Which of 11 crystals that contain gallium has an elastic constant C44 of 107.9 GPa, within 4.0 GPa? We calculate the elastic constant C44 for one candidate at a time, with r2SCAN in the unnamed code. Earlier calculations give the formation energy of each candidate. The table lists them.

```
candidate,formation energy (eV/atom)
ZnGa2O4 (spinel),-2.01
Ga3AlN4 (R-3m),-0.48
YGa2InO6 (P-3m1),-2.46
Ga6SbAs5 (P3m1),-0.40
Ga3InO6 (R3),-1.99
LaYGa2O6 (P4/mmm),-2.84
GaAlSb2 (P3m1),-0.24
LiGa2 (fluorite),0.01
AlGa2InO6 (P-3m1),-2.21
AlGa2In3As6 (P3m1),-0.41
Al3Ga2InN6 (P31m),-1.01
```

The choice follows a trend from earlier results for crystals that contain gallium: a higher formation energy mostly comes with a lower elastic constant C44.

The search begins with Al3Ga2InN6, at an elastic constant C44 of 94.5 GPa. This is too low. So we pick a crystal with a lower formation energy: Ga3InO6, with -1.99 eV/atom. It gives 77.2 GPa. Ga3InO6 breaks the rule of thumb. Its result moves away from the target. The formation energy alone does not decide. We continue. We need a higher value, so we move to a lower formation energy. LaYGa2O6 has -2.84 eV/atom and gives 112.5 GPa. The last two results give a linear estimate: a formation energy of about -2.73 eV/atom. We take YGa2InO6, at -2.46 eV/atom, as the nearest remaining candidate. It gives 106.9 GPa. This is within the tolerance of the target, and the search stops after four runs.